The Young's modulus of crystals of space group P4/mmm that contain oxygen and the search for a wanted value

Which of 9 crystals of space group P4/mmm that contain oxygen has a Young's modulus of 215.35 GPa, within 5.00 GPa? To answer this, MACE-MPA-0 calculations are run in MACE on one candidate after another.

The following table collects the formation energy of every candidate, taken from earlier calculations.

```
candidate    formation energy (eV/atom)
Ba4Hf5PbO15                       -3.36
SrPdO2                            -1.72
RbHf2InO6                         -2.72
BaSrTa2O6                         -3.00
AlRuBi2O6                         -1.51
KYTi2O6                           -3.12
CaNbSO2                           -2.26
Ba2CeSnO6                         -2.82
Ba3Hf2PbO9                        -2.96
```

Among crystals of space group P4/mmm that contain oxygen, earlier results show that those with a higher formation energy mostly have a lower Young's modulus. This trend guided the choice of candidates.

The first candidate is Ba2CeSnO6, and its Young's modulus comes out as 154.74 GPa.

As this is below the target, the next candidate is KYTi2O6, whose formation energy of -3.12 eV/atom is lower. Its calculation yields 248.85 GPa.

A straight line through the last two results puts the target at a formation energy of about -3.01 eV/atom. Of the remaining candidates, BaSrTa2O6 comes nearest, with -3.00 eV/atom, and it gives 187.95 GPa.

After three runs, the search stops here. The formation energy of the wanted crystal should lie between -3.12 eV/atom and -3.00 eV/atom, as follows from the results gathered so far and from the rule used to guide the search. No untried candidate has a formation energy in this range, and the nearest value found was 187.95 GPa for BaSrTa2O6.